Which of 13 crystals of space group I-4 that contain oxygen has a maximum zone-centre phonon frequency without LO shift of 768.5 cm⁻¹, within 5.0 cm⁻¹? Candidates are calculated one at a time with MACE-MPA-0+D3(BJ) in MACE. Known mean nearest-neighbour distances of the candidates, taken from earlier calculations:

| candidate | mean nearest-neighbour distance (Å) |
|---|---|
| BPO4 | 1.48 |
| BaZrHfPbO6 | 2.22 |
| BaTiSnPbO6 | 2.14 |
| Hf2SiGeO8 | 1.79 |
| Sc2TaNbO8 | 1.95 |
| Zr2TiSiO8 | 1.83 |
| SiGeSn2O8 | 1.79 |
| KLaAu4O8 | 2.11 |
| Zr2SiPbO8 | 1.92 |
| ErYV2O8 | 1.85 |
| BaCaTiSnO6 | 2.11 |
| Mg4NbAlO8 | 1.86 |
| Zr2HfSiO8 | 1.89 |

Among crystals of space group I-4 that contain oxygen, a larger mean nearest-neighbour distance has mostly gone with a lower maximum zone-centre phonon frequency without LO shift in earlier results, so the choice is made with that in mind. The search starts with BPO4, whose maximum zone-centre phonon frequency without LO shift comes out at 1081.5 cm⁻¹. Too high. Next is KLaAu4O8, which has a larger mean nearest-neighbour distance (2.11 Å), giving 600.6 cm⁻¹. The two most recent results, joined by a straight line, point to a mean nearest-neighbour distance of roughly 1.89 Å. Zr2HfSiO8, with 1.89 Å, is the nearest remaining candidate, and its calculation gave 783.3 cm⁻¹. A linear estimate from the last two results places the target near a mean nearest-neighbour distance of 1.91 Å. The closest remaining candidate is Zr2SiPbO8 (1.92 Å), which gives 767.4 cm⁻¹. Close enough to 768.5 cm⁻¹. This crystal is the one, found after four runs.